# Sifting through crystals that contain indium in pursuit of a given maximum zone-centre phonon frequency without LO shift

Which of 15 crystals that contain indium has a maximum zone-centre phonon frequency without LO shift of 348.1 cm⁻¹, to within 10.0 cm⁻¹? To find out, the maximum zone-centre phonon frequency without LO shift is calculated for one candidate at a time with PBEsol in Quantum ESPRESSO. The table that follows sets out the bulk modulus for each candidate, taken from earlier calculations.

```
candidate	structure	bulk modulus (GPa)
GaIn2P3	I-4m2	71.23
Sc2AlInN4	R3m	212.88
InAlSb2	P3m1	48.12
GaInP2	P3m1	73.45
Sc2AlInN4	P3m1	148.07
Y3Sc2InN6	P-3m1	183.56
Cs2RbInF6	Fm-3m	33.29
In2O3	R-3c	167.12
Sc3InN4	I4/mmm	203.66
TaInNi2	Heusler	196.77
ScInN2	R3m	142.09
Al2Ga2InP5	I-4m2	81.79
AlIn2AsP2	I-4m2	68.94
YInN2	I4_1/amd	169.27
In3SbAsP	P3m1	52.31
```

Previous results for crystals that contain indium suggest a useful rule: where the bulk modulus is higher, the maximum zone-centre phonon frequency without LO shift is mostly higher too. The search makes use of this.

First up is In3SbAsP: its maximum zone-centre phonon frequency without LO shift comes out at 301.0 cm⁻¹.

Too low, so we turn to a higher bulk modulus, choosing GaInP2 (73.45 GPa), which gives 353.6 cm⁻¹.

This crystal is the one the search set out to find.